Tuning the density of ZrHfTi2Si8 (Cm) through the biaxial strain in the (001) plane

I ask at which biaxial strain in the (001) plane the density of ZrHfTi2Si8 (Cm) reaches 5.472 g/cm³, within 0.005 g/cm³, and answer this with PET-OMAD-S calculations in UPET. Calculations were feasible at -0.5, 0, +0.5 and +1 % and at no other setting.

A first calculation at 0 % results in 5.441 g/cm³. At this point my result was too low. It is known that stretching a crystal usually lowers its density, so the next setting I chose was -0.5 %, and it yielded 5.475 g/cm³. The result agrees with 5.472 g/cm³ within the tolerance, which concluded the search. In total I made two runs. Between the runs, interpolation gives about -0.456 % as the setting for exactly 5.472 g/cm³.